Using Quantum ESPRESSO at the PBE level, we search for the share of Cl replaced by Br that brings the band gap of KLaCl4 (R-3m) to 3.635 eV within 0.050 eV. Runs are available at 0, 25, 50, 75 and 100 % and at no intermediate values.

At 0 %, the initial calculation yields 4.154 eV.
Here the first setting, taken from one end of the range, gave too high a result. Consequently, the search moves to 25 %, which gives 3.906 eV.
Linear estimation from the last two points suggests about 52 %, so 50 % is run next, yielding 3.772 eV.
Following a straight line through the latest pair of runs points to roughly 76 %. The calculation at 75 % returns 3.526 eV.
No setting meets the tolerance. The target of 3.635 eV lies between the results for the neighbouring settings 50 % and 75 %, yet neither is close enough. The closest is 75 %, with 3.526 eV. A straight line between the two results reaches the target at about 64 %.